We look for a Grüneisen parameter of 1.38, within 0.01, among 9 crystals of space group R3. The Grüneisen parameter is calculated with PBEsol in VASP 6.6.1, one candidate at a time.

Earlier calculations give the shear modulus of each candidate. Here they are.

| candidate | shear modulus (GPa) |
|---|---|
| Sr3Ga3SiGe2H3 | 43 |
| Mg2SiGeO6 | 112 |
| Ba3Al3Si2GeH3 | 41 |
| Al3GaO6 | 136 |
| Ba2SrAl3Ge3H3 | 40 |
| Ru4Si3Ge | 105 |
| MgCdGe2O6 | 75 |
| Ba2SrAl3Si3H3 | 42 |
| Co4Si3Ge | 116 |

Earlier results for crystals of space group R3 show that those with a higher shear modulus mostly have a larger Grüneisen parameter. We use this to guide the choice. We begin with Ba2SrAl3Si3H3 and get 1.14. Too low. The next candidate should have a higher shear modulus. We choose Ru4Si3Ge, whose shear modulus is 105 GPa, and get 1.38. This is the crystal we were looking for.